### Band gap among crystals that contain tin

The question here is which of 14 crystals that contain tin reaches a band gap of 3.130 eV, give or take 0.100 eV. We calculated the band gap one candidate at a time, using r2SCAN+rVV10 in the unnamed code.

The table below lists the formation energy of each candidate, taken from earlier calculations.

\begin{tabular}{lr}
\hline
candidate & formation energy (eV/atom) \\
\hline
SiGe4Sn2Pb (Pm) & 0.1562 \\
Si2GeSn (P31m) & 0.0886 \\
CdSnO2 (P-6m2) & -1.1697 \\
Sn4Te2SeS (P4/mmm) & -0.3075 \\
HfSnSe4 (P-3m1) & -0.9928 \\
Sr2TiSnO6 (Fm-3m) & -3.0340 \\
Sn3Se3S (P2\_1/m) & -0.4634 \\
Sn3Pb3TeSe2S3 (Cm) & -0.5381 \\
Sn4Se3S5 (Cm) & -0.5346 \\
MoSnTe4 (P3m1) & -0.0221 \\
TiSnPb2O6 (Fm-3m) & -2.1132 \\
Zr2GeSnO8 (I-4) & -2.8443 \\
SnPb3Se4 (C2/m) & -0.4389 \\
SnPb2I6 (P-3m1) & -0.9371 \\
\hline
\end{tabular}

Earlier results for crystals that contain tin show that those with a higher formation energy mostly have a smaller band gap. We used this to guide which candidate to try. First we calculated Sr2TiSnO6: 3.608 eV. This is higher than we want, so we went to Zr2GeSnO8, whose formation energy of −2.8443 eV/atom is higher. We get 4.304 eV. For Zr2GeSnO8, the result moved away from the target, against the rule of thumb, so the formation energy is not all that counts. We carried on with the search. Being above the target, the result points to a crystal with a higher formation energy. For TiSnPb2O6, with −2.1132 eV/atom, the calculation gives 3.095 eV. Since this is within the tolerance of the target, we can stop here.